Which biaxial strain in the (001) plane brings SiC3 (P-4m2) to the wanted band gap?

The task is to find the biaxial strain in the (001) plane that brings the band gap of SiC3 (P-4m2) to 2.406 eV, within 0.030 eV. Calculations with GFN1-xTB in tblite answer it. We restrict the search to 0, +1.5, +3 and +4.5 %, since the setup allows runs at these settings only.

We start at 0 % and get 1.994 eV. Because the first run starts at the end of the available range and falls short of the target, the search continues only on the remaining side. Setting +1.5 % follows and yields 2.207 eV. By a linear estimate, the target lies at about +2.9 %. The run at +3 %, the nearest available setting, gives 2.404 eV. The result matches 2.406 eV within the tolerance, and the search stops after three runs.